We searched for the pressure at which the lattice parameter b of AlGa3Sb2N2 (Cm) equals 3.059 Å to within 0.002 Å. All runs used PBEsol as implemented in VASP. Calculations are available only at 0, 1.5, 3 and 4.5 GPa.

We started at 1.5 GPa and obtained 3.073 Å.

So far the result is too high. It is known that pressure usually shortens the lattice parameters. The search therefore moves to 4.5 GPa. There the value is 3.047 Å.

A linear estimate from the last two runs places the target near 3.1 GPa. We used the nearest available setting, 3 GPa, and obtained 3.059 Å.

This meets the tolerance. In total, the search required three runs.